This section shows how the biaxial strain in the (010) plane needed for a volume per atom of 11.527 Å³ in Zr2HfSnO8 (Amm2) can be found by calculation. We accept a deviation of 0.010 Å³ and use PBE in VASP. It should be kept in mind that runs are possible at -1, -0.5, 0, +0.5 and +1 % and at no other settings.

A first calculation is made at 0 %. The result is 11.617 Å³. The current value is too high. From physics we expect the following: stretching a crystal usually gives it more volume. Following this, we continue with −1 % and obtain 11.491 Å³. Assuming a straight line through the two most recent points, we expect the target at about −0.71 %. The run at −0.5 %, the nearest available setting, gives 11.555 Å³. The search ends without a setting that meets the tolerance. The target of 11.527 Å³ lies between the results for −1 % and −0.5 %, which are neighbouring settings, but neither result is close enough. The closer of the two is −0.5 %, with 11.555 Å³. A straight line between the two results reaches the target at about −0.72 %.